Of 15 crystals that contain mercury, we looked for one with a band gap of 0.313 eV to within 0.040 eV, calculating the band gap with rSCAN in GPAW for one candidate at a time. The geometries used here came from an earlier relaxation with PBEsol. The table gives the mean atomic mass of each candidate, known in advance.

```
candidate    structure  mean atomic mass (u)
LaGaHg           P-6m2                 136.4
HgGeB2C         Pmn2_1                  61.4
Ba2HgTeO6        Fm-3m                  69.9
Ga2HgS4           Ama2                  66.9
CaHg         CsCl type                 120.3
ZnHg2SeS2        I-4m2                 101.6
Cd2HgSeS2         Imm2                  94.8
HgSe       zinc blende                 139.8
HgTe       zinc blende                 164.1
MgHg2SeS2        I-4m2                  94.8
HgSe          wurtzite                 139.8
HgAl2Se4           I-4                  81.5
Hg2TeSe          P-4m2                 151.9
HgCdSe2           P3m1                 117.7
Ga2HgTe4           I-4                 121.5
```

We relied on a trend seen earlier for crystals that contain mercury, where those with a higher mean atomic mass mostly had a smaller band gap. The search began with LaGaHg, at 0.000 eV. Since the result was too low, we chose CaHg, with a lower mean atomic mass of 120.3 u. It gave 0.000 eV. Too low: the next choice was ZnHg2SeS2, whose mean atomic mass was lower at 101.6 u. The result was 0.340 eV. This was the crystal being looked for, and the search ended there.